Aim: among 11 crystals of space group P-4m2, find one with a volume per atom of 11.75 Å³, within 0.80 Å³. Candidates are calculated one by one with RPBE in SIESTA 5.4.2.

The mean atomic mass of each candidate is already known:

```
candidate  mean atomic mass (u)
Al2SbAs                      63
Hg4TeS3                     128
GaAlSb2                      85
ZrGe2Sn                      89
HfVO4                        49
HfSnO4                       60
NbGe2Sn                      89
Ti3VO8                       27
Al2AsP                       40
AlInP2                       51
NbSiC2                       36
```

For crystals of space group P-4m2, earlier results suggest that the volume per atom is mostly larger where the mean atomic mass is higher, so the choice follows the mean atomic mass. The search starts with NbSiC2, which gives 12.78 Å³. To come down, the next choice is Ti3VO8, whose mean atomic mass of 27 u is lower. It gives 11.77 Å³. This crystal is the one the search was looking for.